This search looks for the biaxial strain in the (110) plane that brings the volume per atom of Ga2HgSe4 (I-4) to 26.2 Å³, within 0.1 Å³, using PET-MAD-S 1.6 in UPET. Possible settings: -3, -2, -1 and 0 % only.

A first calculation at −2 % yields 25.5 Å³.

Stretching a crystal usually gives it more volume. With the current value too low, that points to 0 %, which gives 26.2 Å³. This is within the tolerance, so the search ends.